Using PBEsol in VASP 6.6.1, we searched for the biaxial strain in the (001) plane at which the volume per atom of Na2SO4 (Fddd) equalled 13.5 Å³ within 0.1 Å³. Only 0, +1.5, +3 and +4.5 % were open to calculation, so the answer had to be chosen from among these values.

The search started with a run at +3 %, which gave 13.2 Å³. The result so far was too low. Since stretching a crystal usually gives it more volume, the next run used +4.5 %, which gave 13.5 Å³. This fell within the tolerance, so the search was complete after two runs.